The question addressed here is at which pressure the band gap of AlGaIn2O6 (R3) reaches 3.026 eV, within 0.010 eV, and calculations with the unnamed plane-wave code at the r2SCAN level are used to answer it. Calculations are available only at 0, 2.5, 5, 7.5 and 10 GPa, so the answer has to be drawn from these settings.

The opening run is made at 0 GPa and returns 2.873 eV.

A value that is too low at the very end of the range leaves only the settings on one side to be tried, and the search accordingly moved to 5 GPa, where the result was 3.024 eV. This lies within the tolerance, and the search ended there.